The aim is to find, by calculation with LDA in CP2K, the biaxial strain in the (001) plane for which the mean nearest-neighbour distance of ScInN2 (P-4m2) equals 2.085 Å within 0.001 Å. Calculations are available at -2, -1, 0, +1 and +2 % and at no other settings.

A first calculation is made at +2 % and returns 2.102 Å. With the current result too high, the next step follows from the fact that stretching a crystal usually moves its atoms apart. That step is 0 %, and its value is 2.094 Å. According to a straight line through the two most recent results, the target lies at about -2.2 %. Since the nearest setting available is -2 %, the next run is made there and gives 2.085 Å. The target of 2.085 Å is thereby met within the tolerance, after three runs in all.